The target is an elastic constant C44 of 62.6 GPa, with a tolerance of 3.0 GPa, and the candidates are 14 crystals of space group Fm-3m. Their elastic constant C44 is calculated one by one with SevenNet-0 in SevenNet.

Earlier calculations give the volume per atom for each candidate, as shown in the following table.

```
candidate,volume per atom (Å³)
Fe3Sn,13.738
Ca6SnPbO2,22.960
Rb2SiF6,17.663
K2NbVO6,12.369
K2SiF6,15.704
Ca6TiO8,14.320
La2AlFeO6,11.685
In6IrSn2O8,16.678
Na2NbVO6,11.780
Li3Sb,17.519
Sr2TiMnO6,11.806
SrHfRu2O6,12.119
Cs2SiF6,20.665
HfNbCl6,30.224
```

Earlier results for crystals of space group Fm-3m indicate that a larger volume per atom mostly goes together with a lower elastic constant C44. The choice of candidates was based on this. As a starting point, Cs2SiF6 is calculated, giving an elastic constant C44 of 4.6 GPa. This is too low, so a crystal with a smaller volume per atom is tried next: La2AlFeO6, whose volume per atom is 11.685 Å³. It gives 85.8 GPa. A linear estimate from the two most recent results places the target near a volume per atom of 14.251 Å³. Among the crystals left, Ca6TiO8, with 14.320 Å³, is closest and yields 63.6 GPa. This crystal is therefore the one that was sought, found after three runs.